### How the biaxial strain in the (001) plane can bring Mg3ZnO4 (Pm-3m) to a wanted minimum direct gap

At which biaxial strain in the (001) plane does the minimum direct gap of Mg3ZnO4 (Pm-3m) come to 3.618 eV, within 0.010 eV? This question is answered here with PBEsol calculations in VASP 6.6.1. Only the settings -3, -2, -1 and 0 % were available for the runs.

Starting at 0 %, the calculation returns 3.356 eV. A value below the target was obtained in the first run, which used a setting at one end of the range. The search is therefore continued on the one remaining side, with −2 %. The result is 3.524 eV. A linear estimate from the last two runs puts the target near −3.1 %, so I chose the nearest available setting, −3 %, where the result is 3.617 eV. That is within the tolerance, so this run concluded the search.